Finding the biaxial strain in the (001) plane that gives Al7InN8 (P4/mmm) a target minimum direct gap

We search for the biaxial strain in the (001) plane at which the minimum direct gap of Al7InN8 (P4/mmm) reaches 3.34 eV within 0.04 eV, computing each run with PBE+D3(BJ) in SIESTA 5.4.2. Before these calculations, we relax the crystal structures with PBEsol. We restrict the calculations to the settings 0, +1, +2 and +3 %, since the setup admits no others.

The first run, at +3 %, gives 2.88 eV. With the first setting at the edge of the range and its value too low, the search has only one direction to go. It proceeds to +1 %, which gives 3.34 eV. This lies within the tolerance, and the search ends after two runs.